We search for the biaxial strain in the (010) plane that brings the volume per atom of Si3Ge2SnC2 (Pm) to 17.18 Å³, allowing 0.04 Å³, using GFN1-xTB in tblite. Only the settings -1.6, -0.8, 0, +0.8 and +1.6 % can be computed, and the search is restricted to them.

The first run, at +1.6 %, gives 17.38 Å³. The current result is too high, and stretching a crystal usually gives it more volume. The search accordingly continues with 0 % and obtains 17.01 Å³. A linear estimate from the last two runs puts the target near +0.74 %. We run at +0.8 %, the closest available setting, and obtain 17.20 Å³. The result is close enough to 17.18 Å³, and no further runs are needed.